For InP (wurtzite), the aim is a band gap of 1.494 eV, within 0.040 eV, by adjusting the thickness of a film with (10-10) faces. Each run is calculated with HSE03 in VASP. The crystal structures had been relaxed beforehand with PBE. Runs could be performed at 3.6, 7.3, 10.9 and 14.5 Å and at no other settings.

At 3.6 Å, the first run yields 2.264 eV.
The value from the first run, made at an extreme setting, exceeds the target. With the search thus confined to one side, 10.9 Å follows and gives 1.505 eV.
The run at 10.9 Å, with 1.505 eV, meets the target of 1.494 eV.